Using WC in SIESTA 5.4.2, I calculate the density of one candidate at a time until one of 10 crystals of space group P2/c that contain oxygen reaches 9.9 g/cm³, within 0.1 g/cm³. The mean atomic mass of each candidate is already known and is listed below.

```json
[
  {"candidate": "LaTaO4", "mean atomic mass (u)": 64},
  {"candidate": "LuTaO4", "mean atomic mass (u)": 70},
  {"candidate": "MnWO4", "mean atomic mass (u)": 50},
  {"candidate": "GeSnO4", "mean atomic mass (u)": 43},
  {"candidate": "LaNbO4", "mean atomic mass (u)": 49},
  {"candidate": "NbAlO4", "mean atomic mass (u)": 31},
  {"candidate": "ZnWO4", "mean atomic mass (u)": 52},
  {"candidate": "NiWO4", "mean atomic mass (u)": 51},
  {"candidate": "FeWO4", "mean atomic mass (u)": 51},
  {"candidate": "YNbO4", "mean atomic mass (u)": 41}
]
```

Earlier results on crystals of space group P2/c that contain oxygen link a higher mean atomic mass to a higher density in most cases, and I rely on that when picking candidates. My first calculation is for YNbO4, and it gives 5.6 g/cm³. To bring the value up, I go to a crystal with a higher mean atomic mass: LuTaO4 (70 u). It gives 9.9 g/cm³. With this crystal I have found the one with 9.9 g/cm³, after two runs in all.